The aim was to identify the pressure at which CdTe (zinc blende) has a lattice parameter a of 6.42 Å, within 0.01 Å. To this end, r2SCAN calculations were carried out with VASP. No runs are possible at settings other than 0, 1, 2, 3 and 4 GPa.

The search was started at 0 GPa, where 6.56 Å was found.

The value obtained so far was too high. Since pressure usually shortens the lattice parameters, the search moved to 2 GPa, which gave 6.46 Å.

From a straight line through the two most recent points, the target is expected at about 2.8 GPa. The run at 3 GPa, the nearest available setting, yielded 6.42 Å.

With this value, the target is reproduced within the tolerance, and the search was terminated.